# Screening crystals that contain magnesium for a target value of the band gap

Among 11 crystals that contain magnesium, one is sought whose band gap equals 3.038 eV within 0.200 eV. The candidates are calculated one after the other with HSE06 in VASP. The geometries used here come from a relaxation carried out beforehand with r2SCAN.

The mean atomic mass is known for every candidate and is given in the following table.

<table>
<tr><th>candidate</th><th>mean atomic mass (u)</th></tr>
<tr><td>MgH2 (rutile)</td><td>8.77</td></tr>
<tr><td>MgSnPbSe3 (P3m1)</td><td>97.85</td></tr>
<tr><td>MgZn2Te3 (P-3m1)</td><td>89.64</td></tr>
<tr><td>Mg2CrMoN4 (P-6m2)</td><td>31.57</td></tr>
<tr><td>MgSe (zinc blende)</td><td>51.64</td></tr>
<tr><td>Mg3CdSeS3 (R3m)</td><td>45.06</td></tr>
<tr><td>LiMgP (half-Heusler)</td><td>20.74</td></tr>
<tr><td>Ca3MgSe4 (Imm2)</td><td>57.55</td></tr>
<tr><td>Mg3Pb3Se4S2 (P4mm)</td><td>89.54</td></tr>
<tr><td>MgSO4 (Cmcm)</td><td>20.06</td></tr>
<tr><td>Mg2ZnCoF8 (P-1)</td><td>27.08</td></tr>
</table>

Among crystals that contain magnesium, the band gap has in earlier results mostly fallen as the mean atomic mass rises, and the search is guided accordingly. For Mg3CdSeS3, the first candidate, the calculation gives 3.415 eV. Since the value is too high, a candidate with a higher mean atomic mass is chosen, namely MgSe (51.64 u). The calculation gives 3.627 eV. Against the rule of thumb, the result for MgSe lies further from the target. Evidently the mean atomic mass does not account for everything, and the search goes on. As the value exceeds the target, the next candidate should have a higher mean atomic mass. This is Mg3Pb3Se4S2, at 89.54 u, which gives 1.555 eV. The last two results suggest, by a linear estimate, a mean atomic mass of about 62.41 u. Ca3MgSe4 is closest among those left, at 57.55 u. It yields 2.909 eV. This crystal is therefore the one sought, and the search ends.